For GaAlP2 (P3m1), the aim is to locate the pressure at which the minimum direct gap equals 1.595 eV within 0.005 eV. The runs below were done with PBE in FLEUR. For this question the available runs cover 0, 0.5, 1, 1.5 and 2 GPa only.

Starting at 0 GPa, the calculation gives 1.541 eV. The opening run sat at the end of the available range and fell short of the target. Only one direction is left to try, so 0.5 GPa follows, with a result of 1.567 eV.

By a linear estimate from the last two runs, the target should lie near 1.04 GPa. Using the closest available setting, 1 GPa, gives 1.592 eV. This meets the target of 1.595 eV within the tolerance, and the search is complete.